Wanted is the pressure at which the lattice parameter a of NiCu (R-3m) comes to 2.463 Å, give or take 0.001 Å. The answer comes from calculations with PET-MAD-S 1.6 in UPET 0.3.1. Runs are possible only at 0, 2, 4 and 6 GPa.

At 0 GPa, the first calculation gives 2.471 Å.

So far the value is too high. It is known that pressure usually shortens the lattice parameters. This points to 2 GPa as the next setting. The result is 2.463 Å. This matches the target of 2.463 Å within the tolerance. The search stops here.